**Which of the crystals that contain silicon has the wanted density**

This search goes through 11 crystals that contain silicon to find a density of 9.842 g/cm³, within 0.200 g/cm³. We calculate the density with MACE-MPA-0 in MACE for one crystal at a time.

We start from the mean atomic mass of each candidate, which the table gives:

\begin{tabular}{lr}
\hline
candidate & mean atomic mass (u) \\
\hline
HfSi2GeO8 (C222) & 36.3 \\
SiSb2O5 (Cmc2\_1) & 44.0 \\
WSi2 (I4/mmm) & 80.0 \\
Co2Pt2Si3Ge (Pm) & 83.1 \\
ZrSi4Ge2SnO16 (Cm) & 30.1 \\
Cr3Si (Fm-3m) & 46.0 \\
NbSi2 (P6\_222) & 49.7 \\
Hf3SiGe2O12 (P2) & 50.0 \\
Pd2Si (P-62m) & 80.3 \\
Si8GeSn (R3m) & 41.6 \\
MgHfSi2O7 (C2) & 33.7 \\
\hline
\end{tabular}

Earlier results for crystals that contain silicon show that those with a higher mean atomic mass mostly have a higher density, and this guides the choice of the next candidate.

The search starts with Cr3Si, whose density comes out as 6.731 g/cm³. The result lies below the target. We therefore turn to Pd2Si, whose mean atomic mass of 80.3 u is higher, and obtain 9.223 g/cm³. Since the value is too low, we choose Co2Pt2Si3Ge, with a higher mean atomic mass of 83.1 u. The calculation gives 9.968 g/cm³. So the search ends here, with the crystal it looks for.